Our question: at what share of Te replaced by S does the bulk modulus of BeTe (zinc blende) reach 67 GPa, within 2 GPa? We answer it with PBEsol calculations in Quantum ESPRESSO 7.5. Keep in mind that we cannot pick any setting we like. Runs exist for 0, 25, 50, 75 and 100 % and nothing else.

The first run is at 50 %. It gives 75 GPa. That is too high. One run does not tell us which way to go. So we make a second run, at 75 %. It gives 85 GPa.

A linear estimate gives about 30 %. We pick 25 %, the closest available setting. The run gives 68 GPa. That is within the tolerance, so the search ends.